We calculate the density of states near the Fermi level of 13 crystals of space group P3m1 one by one with optB88-vdW in CP2K until one lands within 0.020 states/eV per atom of 0.624 states/eV per atom. Before these runs, PBEsol relaxes each crystal structure.

The table below lists the known mean atomic mass of each candidate.

| candidate | mean atomic mass (u) |
|---|---|
| Si2Ge3Sn | 65.5 |
| AuGe2SbTe5 | 122.4 |
| HfTeO | 107.4 |
| AuPb2SbTe5 | 152.3 |
| Ge2Sn5C3 | 77.5 |
| Ge2Pb5C3 | 121.7 |
| NbSi4C5 | 26.5 |
| Ta2VMoC2 | 88.8 |
| AuSn2SbTe5 | 132.7 |
| SiGe2Pb | 95.1 |
| TiTa2VC2 | 80.8 |
| ZrSiGe2 | 66.1 |
| GaBSb2 | 81.0 |

Earlier results for crystals of space group P3m1 show that a higher mean atomic mass mostly goes with a higher density of states near the Fermi level. This guides the choice of the next candidate.

First, Ta2VMoC2 yields 0.420 states/eV per atom. To raise the value, we pick a crystal with a higher mean atomic mass, AuGe2SbTe5 at 122.4 u. It gives 0.587 states/eV per atom. A linear estimate places the target at about 129.8 u in mean atomic mass, so we run AuSn2SbTe5, whose mean atomic mass of 132.7 u is nearest. The result is 0.528 states/eV per atom. AuSn2SbTe5 breaks the rule of thumb and moves the value away from the target. Other factors besides mean atomic mass clearly matter, so the search proceeds. To raise the value, we pick a crystal with a higher mean atomic mass, AuPb2SbTe5 at 152.3 u. It gives 0.626 states/eV per atom. That result matches the target within the tolerance, and this crystal is the one the search looks for.